The question is which share of C replaced by Ge brings the mean nearest-neighbour distance of SiC (wurtzite) to 2.1687 Å, within 0.0300 Å. Calculations with PET-MAD-S 1.6 in UPET 0.3.1 answer it. Runs are possible only at 0, 33.3, 66.7, 83.3 and 100 %.

Starting at 33.3 % yields 1.9890 Å. The result lies below the target. With one point, the trend is unknown. The next run, at 0 %, gives 1.8852 Å.

A straight line through the last two runs reaches the target near 91 %. The nearest available setting is 83.3 %. It gives 2.1839 Å. This is close enough to 2.1687 Å. The search is complete.

Below is the full list of runs, from first to last.

\begin{tabular}{lr}
\hline
share replaced (\%) & mean nearest-neighbour distance (Å) \\
\hline
33.3 & 1.9890 \\
0 & 1.8852 \\
83.3 & 2.1839 \\
\hline
\end{tabular}